Target: a band gap of 1.957 eV for CdS (wurtzite), within 0.006 eV. The setting varied is strain along [0001] under uniaxial stress, and each run uses HSE06 in Quantum ESPRESSO 7.5. All structures were relaxed with r2SCAN before these calculations. No settings other than 0, +1, +2 and +3 % are available for calculation.

First run: 1.993 eV at 0 %. An extreme setting was tried first and gave too high a value. The remaining options all lie on one side, so +2 % comes next: 1.920 eV.

The straight line through the two most recent runs meets the target at about +1.0 %. At +1 %, the nearest setting, the result is 1.958 eV. That meets the target of 1.957 eV within the tolerance, and the search stops after three runs.